Screening crystals that contain silver for a specified maximum atomic spin moment

Which of 10 crystals that contain silver has a maximum atomic spin moment of 3.936 μB, within 0.100 μB? The maximum atomic spin moment is calculated for one candidate at a time with PBE in VASP.

From earlier calculations, the density of states near the Fermi level values are as follows.

\begin{tabular}{lr}
\hline
candidate & DOS within 0.2 eV of the Fermi level (states/eV per atom) \\
\hline
CoCu2Ag3 (P4mm) & 0.74 \\
Ga2Co3Ag3 (Pmmm) & 0.82 \\
Mn2Ag3Pd3 (I4mm) & 0.34 \\
Co3AgW2 (R-3m) & 1.60 \\
Fe2CoAg (Pmmm) & 0.73 \\
Fe2Co3Ag3 (P4mm) & 0.80 \\
CoAg (Cmmm) & 1.06 \\
Mn2CoAgSb2 (R3m) & 0.34 \\
Nb2Ni3Ag (R-3m) & 1.40 \\
CuAgPtIr (P3m1) & 1.12 \\
\hline
\end{tabular}

Earlier results for crystals that contain silver show that those with a higher density of states near the Fermi level mostly have a smaller maximum atomic spin moment. This guides the choice. Starting with Fe2Co3Ag3 gives a maximum atomic spin moment of 2.932 μB. Too low. The next choice is Mn2Ag3Pd3, whose density of states near the Fermi level is lower at 0.34 states/eV per atom. It yields 3.994 μB. This is the crystal sought, and the search ends.